## Screening crystals that contain tin for a specified density

This record addresses the following question: which of 11 crystals that contain tin has a density of 2.894 g/cm³, within 0.200 g/cm³? The density is calculated for one candidate at a time with PBE+U in the unnamed code. For every candidate, the mean atomic mass is available in advance, as shown here.

```
candidate	structure	mean atomic mass (u)
Sr2TiSnO6	P4/mmm	43.78
Sr2ZrSnO6	P4/mmm	48.12
GeSnO4	F-43m	42.56
Ba2TiSnO6	P4/mmm	53.72
SnPbO3	cubic perovskite	74.78
Ba2TiSnO6	Pmm2	53.72
La2SnPbO6	R-3	69.97
Si2SnO6	C222	30.10
Ti2SnPb3O9	P4/mmm	65.34
HfSnO4	P-42_1m	60.20
SnSiO4	F-43m	35.13
```

The search draws on a tendency seen in earlier results for crystals that contain tin, where those with a higher mean atomic mass mostly also have a higher density.

The first candidate is SnPbO3, with a density of 8.857 g/cm³.

To bring the result down, a crystal with a lower mean atomic mass is chosen, namely GeSnO4 at 42.56 u, and it yields 2.803 g/cm³.

With this result the target of 2.894 g/cm³ is met within the tolerance, and this crystal is therefore the answer.